# Selection by band gap among crystals of space group Cm

Among 12 crystals of space group Cm, the one with a band gap of 2.06 eV, within 0.10 eV, is sought. Candidates are calculated one after another with PBE, using GPAW 26.7.0. The structures used here had been relaxed previously with a separate method, PBEsol.

For each candidate, the mean atomic mass is known in advance. The values are:

| candidate | mean atomic mass (u) |
|---|---|
| Al3Ga2InP6 | 43.42 |
| Y2HfGeO7 | 49.18 |
| MgCd2O3 | 49.52 |
| Cd6Te2SeS3 | 92.07 |
| Al3GaO6 | 24.67 |
| Mg4TeSe3 | 57.72 |
| NaLiGe4N6 | 33.71 |
| MnZnCd2Te4 | 106.94 |
| Al3Ga2As3P2 | 50.71 |
| Ge3PbTe4 | 116.94 |
| TaReAs3 | 118.39 |
| Cs6ZnSnS6 | 83.85 |

Among crystals of space group Cm, earlier calculations indicate that those with a higher mean atomic mass generally have a smaller band gap, and the selection was made on this basis.

The first calculation, for Al3GaO6, yields a band gap of 3.92 eV. Since the result is too high, Mg4TeSe3 is chosen next for its higher mean atomic mass of 57.72 u. Its calculated value is 2.08 eV. With a value of 2.08 eV, Mg4TeSe3 meets the target of 2.06 eV. The search required two runs.